I want to find which of 11 crystals of three elements has a minimum direct gap of 1.875 eV, within 0.100 eV. I calculate the minimum direct gap one candidate at a time with r2SCAN in the unnamed plane-wave code. Earlier calculations give the following mean nearest-neighbour distance for the candidates:

| candidate | structure | mean nearest-neighbour distance (Å) |
|---|---|---|
| Y4P2Te3 | P-43m | 2.903 |
| GaFeO3 | R32 | 1.927 |
| GaHO2 | Pmn2_1 | 1.381 |
| HfSiO4 | P2 | 1.708 |
| Sn9Pb3O16 | C222 | 2.132 |
| HfTiO4 | Pmmn | 1.972 |
| RbBiO2 | R-3m | 2.555 |
| InI3O9 | P6_3 | 1.836 |
| GaInP2 | P-4m2 | 2.426 |
| InAlN2 | Cm | 1.958 |
| NaIO4 | I4_1/a | 1.901 |

Among crystals of three elements, a larger mean nearest-neighbour distance has mostly gone with a smaller minimum direct gap in earlier results, so I let that guide which candidate to try. The first run, on InAlN2, gives 1.619 eV. Too low, so I move to a smaller mean nearest-neighbour distance and pick NaIO4 (1.901 Å). The result is 2.686 eV. To bring the value down I go to a larger mean nearest-neighbour distance: GaFeO3 at 1.927 Å gives 1.905 eV. The result is close enough to 1.875 eV, which makes this the crystal I was after.